Target: a lattice parameter c of 3.751 Å ± 0.002 Å for ReWO6 (P4/mmm). Setting varied: pressure. Method: PBEsol, run in Quantum ESPRESSO. Runs are possible only at the following settings: 0, 3, 6 and 9 GPa.

A first run at 0 GPa yields 3.778 Å. So far the value is too high, and pressure usually shortens the lattice parameters. Hence the next run uses 6 GPa. Result: 3.750 Å. That is within the tolerance. The search stops here, after two runs.